Finding the pressure that gives LiZnAs (half-Heusler) a chosen band gap

Calculations with GLLB-SC in GPAW are used to find the pressure at which the band gap of LiZnAs (half-Heusler) comes to 1.38 eV, within 0.03 eV. All structures used here had first been relaxed with r2SCAN. For this question the available settings are 0, 1.5, 3, 4.5 and 6 GPa. No other values can be computed.

The search starts at 0 GPa, with a result of 1.21 eV. A result below the target from the first run, made at an extreme setting, leaves only one side of the range to explore. The search therefore moves to 3 GPa, where the value is 1.51 eV. Following a straight line through the last two runs, the target lies near 1.7 GPa. The next run uses 1.5 GPa, the nearest setting, and gives 1.37 eV. This meets the target of 1.38 eV within the tolerance, and no further runs are needed.